## Working out the pressure needed for a given net spin moment per atom in Sr2MgReO6 (Fm-3m)

What we set out to find was the pressure that brought the net spin moment per atom of Sr2MgReO6 (Fm-3m) to 0.098 μB within 0.001 μB, using PBE calculations in Quantum ESPRESSO. Only the settings 0, 5, 10 and 20 GPa are admissible for the calculations.

We opened with a run at 10 GPa. It returned 0.093 μB.

The value was below the target, but a single point did not show the direction, so we tried 0 GPa next and got 0.098 μB. That was within the tolerance, so we stopped there.